We want to find, among 9 crystals of space group Fd-3m that contain oxygen, one whose lattice parameter a is 10.59 Å to within 0.06 Å. Each candidate is calculated in turn with PBE in Quantum ESPRESSO 7.5. The following table lists the mean atomic mass of all candidates, which is already available.

```
candidate  mean atomic mass (u)
NaAlO2                     20.5
Hg2Ir2O7                   81.6
Cd2Sb2O7                   52.8
Ta2Pb2O7                   80.8
Nb2Cd2O7                   47.5
Sc2Ti2O7                   27.1
Ta2Cd2O7                   63.5
NaRhO2                     39.5
KAsO3                      32.4
```

To pick candidates, we rely on what earlier results for crystals of space group Fd-3m that contain oxygen show: those with a higher mean atomic mass mostly also have a larger lattice parameter a.

For Ta2Pb2O7, the first candidate, the calculation yields 10.81 Å. That is too high, so a crystal with a lower mean atomic mass is next: Cd2Sb2O7, whose mean atomic mass is 52.8 u. It gives 10.45 Å. Drawing a straight line through the two latest results suggests a mean atomic mass of roughly 63.7 u. The closest remaining crystal is Ta2Cd2O7, at 63.5 u, which yields 10.50 Å. The search ends here without a match. Going by the results so far and the rule that guided the search, the crystal we are after should have a mean atomic mass between 63.5 u and 80.8 u, but none of the candidates we have not yet tried falls in that range. The closest result came from Ta2Cd2O7, at 10.50 Å.